The goal is a density of 4.16 g/cm³ for MgGeO3 (C2/c), with a tolerance of 0.01 g/cm³, and the setting we vary is the strain along [001] under uniaxial stress. Each run is a PBE calculation in VASP. Runs exist for 0, +1.5, +3 and +4.5 %. Those are the only settings we can pick from.

Our first setting is 0 %, and it gives 4.27 g/cm³. The value so far is too high. We know that stretching a crystal usually lowers its density, so the next setting should lie on the side that corrects this. That points to +3 %, which gives 4.20 g/cm³. A straight line through the last two results hits the target at roughly +4.7 %. The nearest setting to that is +4.5 %, which gives 4.16 g/cm³. That is within the tolerance, so the search ends here, after three runs.